The task is to find which of 12 crystals of space group R-3m reaches a maximum zone-centre phonon frequency without LO shift of 648.9 cm⁻¹ ±20.0 cm⁻¹. Candidates are run one by one with PET-OMat-S in UPET.

Earlier calculations give the bulk modulus of each candidate:

| candidate | bulk modulus (GPa) |
|---|---|
| TaNbC2 | 299.65 |
| NiMoGe4 | 114.30 |
| Al2Cu5Rh | 148.31 |
| Zn3In2 | 40.83 |
| Co2Ni3O5 | 177.54 |
| ZnPbS2 | 63.02 |
| Sc2TeSe | 69.93 |
| YSc4N5 | 183.93 |
| Fe2Co4AgSi | 183.08 |
| Al4CoRh | 117.30 |
| GaAlN2 | 213.70 |
| TiAl2Rh | 117.31 |

For crystals of space group R-3m, previous calculations show bulk modulus and maximum zone-centre phonon frequency without LO shift mostly rising together: a higher bulk modulus, a higher maximum zone-centre phonon frequency without LO shift. The choice follows from that.

1. First candidate NiMoGe4, result 228.6 cm⁻¹.
2. Fell short. Next, TaNbC2, whose bulk modulus is higher at 299.65 GPa, gives 654.1 cm⁻¹.

It matches 648.9 cm⁻¹, which ends the search after two runs.